Search over strain along [100] under uniaxial stress for a target volume per atom in HfMoN2 (Imm2)

Calculations with PBE in Quantum ESPRESSO serve to locate the strain along [100] under uniaxial stress at which HfMoN2 (Imm2) reaches a volume per atom of 11.001 Å³, within 0.004 Å³. The available settings were limited to -1.5, -1, -0.5 and 0 %.

Starting at 0 %, the calculation gives 11.031 Å³. The value so far is too high. Since stretching a crystal usually gives it more volume, the next setting is −0.5 %, which gives 11.001 Å³. With this value inside the tolerance, the search stops after two runs.